I wanted to find the biaxial strain in the (100) plane at which the strain normal to the plane of CsPbBr2Cl (P4/mmm) reaches 0.329 %, within 0.050 %, using r2SCAN calculations in VASP. In this setup, runs are possible only at -1.6, -0.8, +0.8 and +1.6 %.

At +1.6 %, the first result was −0.429 %. The value so far is too low. Since a crystal that is stretched in a plane usually gets thinner across it, I moved to −0.8 %, which gave 0.225 %. That moved toward the target but fell short. Going further, to −1.6 %, gave 0.459 %. This search stops without a setting that meets the tolerance. The target of 0.329 % falls between the results of the adjacent settings −1.6 % and −0.8 %, and neither is close enough. The best available is −0.8 %, which gave 0.225 %. A linear estimate between them places the target at about −1.16 %.